Target: a strain normal to the plane of 1.210 % for Si3Ge3Sn2 (Cm), within 0.100 %. Setting varied: biaxial strain in the (100) plane. Method: PET-MAD-S 1.6 in UPET 0.3.1. Only the settings -1.6, -0.8, +0.8 and +1.6 % can be used here, so any value in between has to be judged from these runs.

The first run, at +0.8 %, gives -0.525 %. At this point the result is too low. It is known that a crystal that is stretched in a plane usually gets thinner across it. Following that, the next run uses -1.6 %, and the value there is 1.176 %. This is acceptably close to the target of 1.210 %, so the search is complete.